# Which of the crystals of space group R-3m that contain nickel meets a target density?

Which of 11 crystals of space group R-3m that contain nickel has a density of 9.2 g/cm³, within 0.2 g/cm³? To answer this, the density is calculated candidate by candidate at the PBEsol level using VASP.

Known values of the mean atomic mass for all candidates are summarised as follows.

```json
[
  {"candidate": "ZnNiO2", "mean atomic mass (u)": 39.0},
  {"candidate": "CoNi4Si10", "mean atomic mass (u)": 38.3},
  {"candidate": "Fe2NiCu", "mean atomic mass (u)": 58.5},
  {"candidate": "NiMo", "mean atomic mass (u)": 77.3},
  {"candidate": "ZrNiSi4", "mean atomic mass (u)": 43.7},
  {"candidate": "Fe3Ni", "mean atomic mass (u)": 56.6},
  {"candidate": "CoNiMo2Si2", "mean atomic mass (u)": 60.9},
  {"candidate": "CoNi4Cu3O8", "mean atomic mass (u)": 38.3},
  {"candidate": "Ni4RuSi10", "mean atomic mass (u)": 41.1},
  {"candidate": "CoNiPt2", "mean atomic mass (u)": 126.9},
  {"candidate": "Ni3Ag2SbO8", "mean atomic mass (u)": 45.8}
]
```

For crystals of space group R-3m that contain nickel, earlier data suggest that the density is mostly higher where the mean atomic mass is higher, which is used to direct the search.

The first candidate, CoNiPt2, gives a density of 16.2 g/cm³. The result is above the target, so NiMo, with a lower mean atomic mass of 77.3 u, is calculated next and gives 9.8 g/cm³. With the value too high, a lower mean atomic mass is sought, and CoNiMo2Si2 (60.9 u) is selected. It returns 7.1 g/cm³. The search concludes without identifying a suitable crystal. The data gathered so far, together with the search criterion, place the required mean atomic mass in the range 60.9 u to 77.3 u, yet no candidate still awaiting calculation lies in this range. The nearest value, 9.8 g/cm³, belongs to NiMo.